Which pressure brings the lattice parameter a of BN (P6_3/mmc) to 2.506 Å? We accept results within 0.001 Å. Each run is done with VASP at the rev-vdW-DF2 level. The list of possible settings is fixed: 0, 1.5, 3 and 4.5 GPa. Runs at other settings are not possible.

The search begins at 4.5 GPa, with a result of 2.500 Å.

The search stands at a value that is too low. It is known that pressure usually shortens the lattice parameters. Following that, the next setting is 1.5 GPa. It gives 2.506 Å.

This matches 2.506 Å within the tolerance. No further runs are needed.